The task: find the share of Si replaced by Ge at which Si (diamond) has a volume per atom of 20.5 Å³, give or take 0.2 Å³. Each trial is a PET-OMat-S calculation run in UPET 0.3.1. For this exercise, a calculation can be done at 0, 25, 50, 87.5 and 100 %, but not in between or beyond these values.

Our first try is at 87.5 %, and it comes out at 23.4 Å³.

Too high so far. To see which way the value moves, we make a second run at 25 %, which gives 21.1 Å³.

A linear estimate from the last two runs puts the target at roughly 9 %. The nearest setting we can use is 0 %, which gives 20.4 Å³.

This meets the target of 20.5 Å³ within the tolerance, which took three runs in all.

For reference, here are all the runs from this exercise, in the order they were carried out.

<table>
<tr><th>share replaced (%)</th><th>volume per atom (Å³)</th></tr>
<tr><td>87.5</td><td>23.4</td></tr>
<tr><td>25</td><td>21.1</td></tr>
<tr><td>0</td><td>20.4</td></tr>
</table>